This entry follows a search through 9 films with (110) faces for an electron affinity of 3.37 eV, within 0.07 eV. Each candidate is calculated in turn with PBE, using SIESTA 5.4.2. Earlier calculations give the band gap of each candidate, listed below.

| candidate | crystal structure | film | band gap (eV) |
|---|---|---|---|
| Ge(110) | Ia-3 | 5.0 Å, H-capped | 1.43 |
| InN(110) | zinc blende | 7.1 Å | 0.70 |
| Si(110) | diamond | 15.5 Å, H-capped | 0.93 |
| AlAgSe2(110) | I-42d | 4.3 Å | 2.74 |
| GeSn(110) | zinc blende | 6.6 Å, H-capped | 1.00 |
| InP(110) | zinc blende | 16.8 Å | 1.00 |
| HfSiO4(110) | F-43m | 11.7 Å | 0.99 |
| LaTaN2F2(110) | Cmc2_1 | 7.5 Å | 2.76 |
| Ba2YTaO6(110) | Fm-3m | 9.0 Å | 2.45 |

Among films with (110) faces, a larger band gap has mostly gone with a smaller electron affinity in earlier results, and the search uses that as a guide.

1. The first candidate is LaTaN2F2(110), with an electron affinity of 1.88 eV.
2. That is too low, so next comes a crystal with a smaller band gap: Ge(110), at 1.43 eV. It gives 3.42 eV.

That fits, so the search stops with this crystal.